Among 8 crystals that contain hafnium, which one has a band gap of 5.2 eV, within 0.2 eV? To answer this, we calculate the band gap with r2SCAN in VASP, one candidate after another.

The volume per atom of each candidate is known from earlier calculations. The values are listed below.

```
candidate    structure  volume per atom (Å³)
HfS            WC type                 17.02
HfSi              Pnma                 16.87
HfO2          P4_2/nmc                 10.91
HfB        zinc blende                 17.85
HfSi7O16            P1                 16.79
HfO2            rutile                 12.39
HfO2                Cm                 11.15
HfC          rock salt                 12.43
```

For crystals that contain hafnium, earlier results indicate that the volume per atom and the band gap tend to move in opposite directions. This informs which candidate to try.

First, HfSi is calculated. Its band gap is 0.0 eV. This is too low. The next candidate should have a smaller volume per atom. We take HfO2 (Cm), with a volume per atom of 11.15 Å³. It gives 2.6 eV. The result lies below the target. We therefore turn to a crystal with a smaller volume per atom: HfO2 (P4_2/nmc), at 10.91 Å³. Its value is 5.2 eV. The result matches the target of 5.2 eV. This crystal is the one sought.